# MgHg3SeS3 (Pm): the biaxial strain in the (001) plane for a given density

Wanted is the biaxial strain in the (001) plane at which the density of MgHg3SeS3 (Pm) comes to 6.13 g/cm³, give or take 0.01 g/cm³. The answer comes from calculations with PBE in VASP. Results can be obtained at -2, -1, 0, +1 and +2 % only.

The first run, at -2 %, gives 6.30 g/cm³. So far the value is too high. It is known that stretching a crystal usually lowers its density. This points to -1 % as the next setting. The result is 6.24 g/cm³. A linear estimate from the last two runs puts the target at about +0.8 %. The closest setting on offer is +1 %. It gives 6.13 g/cm³. This is within the tolerance of the target. The search ends with three runs in total.